I looked for the pressure that brings the volume per atom of Li3Sb (Fm-3m) to 15.705 Å³, within 0.090 Å³, using SCAN in VASP 6.6.1 and trying one setting after another. Bear in mind that the calculations can be set up at 0, 1.5, 3 and 4.5 GPa and at no other settings.

The first setting was 0 GPa, with a result of 17.510 Å³.
The value so far was too high, and since pressure lowers the volume per atom, the next setting had to lie on the side that corrects this. I chose 3 GPa, which gave 16.230 Å³.
From a linear estimate based on the last two runs, the target should lie near 4.2 GPa, so I went to the nearest available setting, 4.5 GPa, and got 15.725 Å³.
Since this lies within the tolerance, the search was complete after three runs.